For CaTi2PbO6 (P4/mmm), the aim is a lattice parameter a of 3.849 Å, within 0.001 Å. The question is what pressure gets there, and PBEsol calculations in the unnamed code answer it. The search is confined to 0, 1.5, 3 and 4.5 GPa, as these are the only settings at which runs can be made.

The search opens at 0 GPa, with a result of 3.878 Å. It is well established that pressure usually shortens the lattice parameters. Given that the current value is too high, 3 GPa is the natural next choice, and it yields 3.859 Å. The last two points, joined by a straight line, suggest about 4.6 GPa. Taking the nearest setting, 4.5 GPa, the result is 3.849 Å. That meets the target within the tolerance, so no further runs are needed.